Here we have 11 crystals that contain germanium. We want one whose minimum direct gap is 1.80 eV, give or take 0.10 eV. The runs use PBEsol in GPAW, one candidate at a time. The atomic positions and cells had been relaxed with PBE before these runs. Each candidate's mean atomic mass is known in advance. It is listed below.

```
candidate   structure  mean atomic mass (u)
GeSnO4           P2_1                    43
SiGe2SnO8         P-1                    35
GeSnO4        P-42_1m                    43
Si2GeCO8           P3                    22
Ge4Te2SeS        P2/m                    82
Ti3GeO8          Cmmm                    29
HfSiGe2O8        Pmmm                    40
Si10GeSn           Cm                    39
GeSeS      I2_12_12_1                    61
TiGeO4         I4_1md                    31
Si5GeC6          P3m1                    24
```

Earlier results for crystals that contain germanium show a pattern. Those with a higher mean atomic mass mostly have a smaller minimum direct gap. We use this to choose the next candidate. The first candidate is Si5GeC6. Its minimum direct gap comes out as 3.01 eV. This lies above the target. So we move to a higher mean atomic mass. GeSnO4 (P2_1) has 43 u and gives 2.55 eV. The result is too high. A crystal with a higher mean atomic mass should help. We choose GeSeS, at 61 u, and get 1.82 eV. With this crystal the search is complete.